**The density of CdHgAsCl (P3m1) as a function of pressure**

The aim is the pressure that brings the density of CdHgAsCl (P3m1) to 5.72 g/cm³ within 0.01 g/cm³. The calculations use PBE in VASP 6.6.1. Calculations are available only at 0, 0.5, 1 and 1.5 GPa.

The calculation at 0 GPa, the starting point, gives 5.54 g/cm³. It is known that pressure raises the density. As the result was too low, the search moved to 0.5 GPa and obtained 5.64 g/cm³. Drawing a straight line through the last two results gives about 0.90 GPa for the target. At 1 GPa, the nearest setting available, the result is 5.73 g/cm³. The result meets the target of 5.72 g/cm³ within the tolerance, ending the search after three runs.